### Locating a crystal with a specified band gap among crystals of space group C2

Calculations with PBE in SIESTA were made, one candidate at a time, to find which of 9 crystals of space group C2 reached a band gap of 0.6 eV, within 0.1 eV. Values of the formation energy for all candidates came from earlier calculations and are shown below.

| candidate | formation energy (eV/atom) |
|---|---|
| Al2GaP3O12 | -2.289 |
| Si3Sn | 0.251 |
| Sb2AsPO10 | -1.191 |
| Si3Ge | 0.172 |
| Ta2AsPO10 | -2.200 |
| Sc3GaIn2N6 | -0.983 |
| Ag6TeSI2 | -0.133 |
| LaTa2AlS8 | -1.111 |
| CuAuSi4Sn4 | 0.192 |

Among crystals of space group C2, earlier results had shown that a higher formation energy was mostly accompanied by a smaller band gap. I used this to choose the next candidate.

The first candidate was Ta2AsPO10, whose band gap came out as 3.4 eV.

As the result lay above the target, Sc3GaIn2N6 was taken next for its higher formation energy of -0.983 eV/atom, and it gave 1.8 eV.

A straight line through the last two results placed the target at a formation energy of about -0.070 eV/atom. Of the remaining candidates, Ag6TeSI2 came nearest, with -0.133 eV/atom, and gave 0.5 eV.

With this result the crystal being looked for had been found, after three runs.